## Finding the pressure that gives Ag3Au7Sn2Bi3 (P3m1) a target lattice parameter a

The aim is to find the pressure at which Ag3Au7Sn2Bi3 (P3m1) has a lattice parameter a of 4.6068 Å (tolerance 0.0040 Å). Calculations were run with PBE in GPAW. The available settings are limited to 0, 1.5, 3, 4.5 and 6 GPa.

Starting at 0 GPa, the value obtained is 4.6414 Å. The current value is too high, and pressure usually shortens the lattice parameters. The search therefore continued with 1.5 GPa, which produced 4.6166 Å. Still short of the target, though heading the right way. Continuing to 3 GPa gives 4.5943 Å. Neither 1.5 GPa nor 3 GPa gives a result within the tolerance, although 4.6068 Å lies between them. Of the two, 1.5 GPa is nearer, with 4.6166 Å. A linear estimate between the two results puts the target at about 2.2 GPa.